For ZrTiO4 (P2/c), the electron affinity depends on thickness of a film with (001) faces. The aim is a value of 2.659 eV, within 0.030 eV. The calculations are done with HSE06 in the unnamed code. Before these calculations, the structures were relaxed. The method for that step was PBEsol. The settings at which a calculation may be performed are restricted to 5.1, 7.6, 10.2 and 12.7 Å.

Start at 7.6 Å. The result is 3.046 eV.
This is too high. One run does not show which way to go. So the second run is at 10.2 Å. It gives 3.174 eV.
The value moved away from the target. The direction must change. A run at 5.1 Å gives 2.675 eV.
The value is close enough to the target. No further runs are needed.